The density of crystals that contain molybdenum and the choice of a crystal

The task is to find which of 14 crystals that contain molybdenum has a density of 7.371 g/cm³, within 0.100 g/cm³. The density is calculated with rev-vdW-DF2 in VASP 6.6.1, one candidate at a time. The table below gives the mean atomic mass of each candidate, which is known beforehand.

```json
[
  {"candidate": "PtMoS4", "structure": "P-3m1", "mean atomic mass (u)": 69.9},
  {"candidate": "W3MoSe6S2", "structure": "P3m1", "mean atomic mass (u)": 98.8},
  {"candidate": "ReMoSn2Te8", "structure": "P3m1", "mean atomic mass (u)": 128.4},
  {"candidate": "TaMoSe2S2", "structure": "P3m1", "mean atomic mass (u)": 83.2},
  {"candidate": "PtMoTe2Se2", "structure": "Pm", "mean atomic mass (u)": 117.4},
  {"candidate": "WMo3Te6Se2", "structure": "Pm", "mean atomic mass (u)": 116.3},
  {"candidate": "W3MoTe4S4", "structure": "Pm", "mean atomic mass (u)": 107.2},
  {"candidate": "MoSnTe2Se2", "structure": "P-6m2", "mean atomic mass (u)": 104.6},
  {"candidate": "WMo2S6", "structure": "P-6m2", "mean atomic mass (u)": 63.1},
  {"candidate": "NbMoTeSe3", "structure": "P3m1", "mean atomic mass (u)": 92.2},
  {"candidate": "WMo3S8", "structure": "P-6m2", "mean atomic mass (u)": 60.7},
  {"candidate": "NbMoSe4", "structure": "Cm", "mean atomic mass (u)": 84.1},
  {"candidate": "Mo2Sn2Se7S", "structure": "P3m1", "mean atomic mass (u)": 84.5},
  {"candidate": "WMo3Se8", "structure": "P-6m2", "mean atomic mass (u)": 92.0}
]
```

The choice is guided by what earlier results show for crystals that contain molybdenum: a higher mean atomic mass usually comes with a higher density.

The first candidate is W3MoTe4S4, whose density comes out as 8.193 g/cm³. Since the value is too high, the next candidate is WMo3Se8, with a lower mean atomic mass of 92.0 u. Its result is 7.439 g/cm³. Its result lies within the tolerance of the target, so this is the crystal sought, found after two runs.